## Searching crystals that contain oxygen for a target minimum direct gap

The question is which of 10 crystals that contain oxygen has a minimum direct gap of 2.2 eV, within 0.1 eV. The minimum direct gap is calculated with PBE+D3(BJ) in CP2K 2026.2, one candidate at a time. The following table collects the volume per atom of each candidate from earlier calculations.

| candidate | structure | volume per atom (Å³) |
|---|---|---|
| TeO3 | R-3c | 12.29 |
| MgZnSn2O6 | R3 | 11.76 |
| LiAlH2CO5 | Imma | 9.18 |
| SnSiO4 | F222 | 17.14 |
| Bi2SO2 | I4/mmm | 17.90 |
| AlAgO2 | R-3m | 11.12 |
| MgSnO2 | Imma | 16.89 |
| Li2ZnGeO4 | C2/m | 9.06 |
| As2O3 | P-3m1 | 11.71 |
| CeO2 | fluorite | 13.46 |

Earlier results for crystals that contain oxygen show that those with a larger volume per atom mostly have a smaller minimum direct gap, and this guides the choice of candidates.

For Bi2SO2, the first candidate, the result is 1.5 eV.

The value is too low, which points to a smaller volume per atom. The next candidate, MgSnO2 at 16.89 Å³, gives 1.9 eV.

Since the result falls short of the target, the next choice is CeO2, whose volume per atom of 13.46 Å³ is smaller. It yields 2.2 eV.

With this result the crystal sought is found, and no further candidates are examined.